Effective hole mass across crystals that contain barium: a targeted search

With PBE in SIESTA 5.4.2, 16 crystals that contain barium are calculated one at a time until an effective hole mass within 0.080 mₑ of 0.432 mₑ is found.

The candidates and their band gap, as obtained in earlier calculations, are set out below.

| candidate | band gap (eV) |
|---|---|
| BaHgS2 (R-3m) | 2.222 |
| BaCaSeO (P4/mmm) | 1.605 |
| BaF2 (Pnma) | 7.010 |
| BaPO3 (P2_1/c) | 5.274 |
| Ba2Ti2SO5 (Pmm2) | 1.257 |
| BaZrAl2S6 (I-42m) | 0.338 |
| BaSr2Zr3O9 (Cmmm) | 3.141 |
| Ba2GeTe3 (P-3m1) | 0.626 |
| Ba2NF (P-3m1) | 1.581 |
| BaTi2SnO6 (Fm-3m) | 1.495 |
| Ba4SeS3 (Pm-3m) | 2.374 |
| BaHgSe2 (R-3m) | 1.715 |
| BaCO3 (R3m) | 4.460 |
| Ba2LaTaO6 (R-3) | 3.598 |
| Ba2TaGaO6 (P4/mmm) | 1.157 |
| BaGeO3 (P6_3mc) | 3.012 |

Within crystals that contain barium, the band gap and the effective hole mass have so far tended to rise together, those with a larger band gap mostly having a larger effective hole mass. This informs the selection. The first candidate is BaGeO3, and its effective hole mass comes out at 2.194 mₑ. This is too high, so a crystal with a smaller band gap is taken next: BaZrAl2S6, with 0.338 eV. It gives 0.379 mₑ. The crystal sought has thus been found, and the search is complete.